We looked for the pressure at which the lattice parameter b of GaCu6Sb (Pmm2) comes to 5.3961 Å, give or take 0.0100 Å. All runs were done with SevenNet-0 in SevenNet. Runs exist for 0, 5, 10 and 15 GPa and for no other settings.

A first calculation at 0 GPa comes out at 5.4972 Å.

So far the result is too high. We know that pressure usually shortens the lattice parameters, so the search moves to 5 GPa. That run gives 5.3998 Å.

With 5.3998 Å at 5 GPa, the target of 5.3961 Å is met after two runs.